At which pressure does the elastic constant C12 of MgTiO3 (R-3) reach 153 GPa, within 2 GPa? We answer this with PET-OMAD-S calculations in UPET. Only the settings 0, 2.5, 5 and 7.5 GPa are admissible for the calculations.

We start at 0 GPa and obtain 141 GPa. The opening run at the edge of the range produced a value that is too low. With one side excluded, the search continues at 5 GPa, which yields 163 GPa. Drawing a straight line through the last two results points to about 2.7 GPa. The run at 2.5 GPa, closest to this, gives 152 GPa. The result is close enough to the target of 153 GPa, so no further runs are needed.

The table below summarizes every run in chronological order.

```
pressure (GPa)  C12 (GPa)
0                     141
5                     163
2.5                   152
```